Calculations with PBEsol in VASP 6.6.1 determine at which share of In replaced by Ga the band gap of ScInN2 (P3m1) reaches 1.247 eV within 0.070 eV. Computations were restricted to 0, 33.3, 66.7 and 100 %.

We start at 0 %, which gives 0.873 eV. With the first run at an end of the range and its value too low, the remaining candidates all lie on one side. 33.3 % comes next and yields 0.960 eV. Since the last step fell short, the run at 66.7 %, further in the same direction, follows and gives 1.263 eV. The result matches the target of 1.247 eV within tolerance, and no further runs are needed.